# Exercise: a search through crystals of two elements for a chosen elastic constant C11

We have 11 crystals of two elements and want the one with an elastic constant C11 of 60.3 GPa, allowing 9.0 GPa. The elastic constant C11 is calculated with PET-OMAD-S+D3(BJ) in UPET for one candidate at a time.

From earlier calculations we already know the volume per atom of every candidate. Here they are:

```
candidate           volume per atom (Å³)
CdS (wurtzite)                      24.0
ScN (rock salt)                     10.8
Sb2Se3 (R-3m)                       24.8
Cu2O (Pn-3m)                        12.2
InSb (zinc blende)                  33.3
CuCl (zinc blende)                  17.9
InN (wurtzite)                      15.2
CdTe (wurtzite)                     33.0
GeO2 (rutile)                        9.3
AlAs (wurtzite)                     22.2
AlP (zinc blende)                   20.0
```

Among crystals of two elements, earlier results show the elastic constant C11 mostly falling as the volume per atom rises: a larger volume per atom usually means a lower elastic constant C11. This guides the search. Starting with InN, we get an elastic constant C11 of 208.8 GPa. That is too high, so the next candidate should have a larger volume per atom: Sb2Se3, with 24.8 Å³. It gives 82.9 GPa. The result is above the target. We therefore pick a crystal with a larger volume per atom, CdTe (33.0 Å³), and get 61.5 GPa. That is close enough to the target of 60.3 GPa, so the search ends with this crystal after three runs.